Target maximum zone-centre phonon frequency without LO shift of HfO2 (P4_2/nmc): search over the pressure

The pressure is varied until the maximum zone-centre phonon frequency without LO shift of HfO2 (P4_2/nmc) lies within 1.0 cm⁻¹ of 688.4 cm⁻¹. The maximum zone-centre phonon frequency without LO shift is obtained with LDA in the unnamed code. Only the settings 0, 2, 4 and 8 GPa are available for calculation.

Run 1 is at 0 GPa and gives 677.5 cm⁻¹. A value that is too low at the end of the range leaves only one direction open. This was the case for the first run. The next run used 4 GPa. The calculation gave 688.1 cm⁻¹. This result matches the target of 688.4 cm⁻¹ within the tolerance. The search ends here, after two runs.